Setting the lattice parameter c of Ir2Si (P6_3/mmc) by pressure

We looked for the pressure that brings the lattice parameter c of Ir2Si (P6_3/mmc) to 5.3311 Å (tolerance 0.0060 Å), calculating with LDA in SIESTA 5.4.2. Only 0, 5, 10 and 20 GPa can be used as settings for the runs.

A first calculation at 0 GPa yields 5.3929 Å. So far the result is too high, and pressure usually shortens the lattice parameters. That points to 10 GPa, which gives 5.3272 Å. This is close enough to 5.3311 Å, and the search ends after two runs. Between the runs, an exact 5.3311 Å corresponds to roughly 9.41 GPa.